Calculations with HSE06, run in VASP 6.6.1, are used to locate the biaxial strain in the (0001) plane at which the band gap of Ge3N4 (P6_3/m) comes to 3.350 eV, with a tolerance of 0.010 eV. Geometries were taken from an earlier relaxation with PBE. Calculations are available at -1.5, -1, -0.5 and 0 % and at no other settings.

At 0 %, the starting point, the result is 3.237 eV.
The first run was placed at one end of the range of settings, and its result came out too low. Only settings on one side are left to try, so the search moves to -1 %, which gives 3.434 eV.
A linear estimate from the last two results puts the target near -0.57 %. The closest setting that can be used is -0.5 %, where the result is 3.347 eV.
With this result inside the tolerance, the search stops here, having taken three runs.